Which of the crystals with the cubic perovskite structure that contain fluorine has the wanted maximum atomic spin moment

Among 16 crystals with the cubic perovskite structure that contain fluorine, we looked for one with a maximum atomic spin moment of 2.75 μB, within 0.10 μB. The maximum atomic spin moment was calculated with r2SCAN in VASP, candidate by candidate.

Each candidate had a mean nearest-neighbour distance from previous calculations. These values are listed below.

| candidate | mean nearest-neighbour distance (Å) |
|---|---|
| CsNiF3 | 2.261 |
| KFeF3 | 2.214 |
| CsMoF3 | 2.437 |
| NaNiF3 | 2.123 |
| KVF3 | 2.237 |
| TlNiF3 | 2.206 |
| RbMnF3 | 2.291 |
| KMnF3 | 2.265 |
| KCoF3 | 2.184 |
| NiHgF3 | 2.176 |
| RbNiF3 | 2.198 |
| CsMnF3 | 2.340 |
| VClF3 | 2.138 |
| TiClF3 | 2.149 |
| MnTlF3 | 2.293 |
| RbFeF3 | 2.248 |

Earlier results for crystals with the cubic perovskite structure that contain fluorine showed a pattern. Those with a larger mean nearest-neighbour distance mostly had a larger maximum atomic spin moment. This guided the choice. NaNiF3 was calculated first. The maximum atomic spin moment was 1.69 μB. This was too low. We picked KCoF3, with a larger mean nearest-neighbour distance of 2.184 Å. The result was 2.76 μB. That was within the tolerance, so this crystal was the one sought. No more crystals were tried.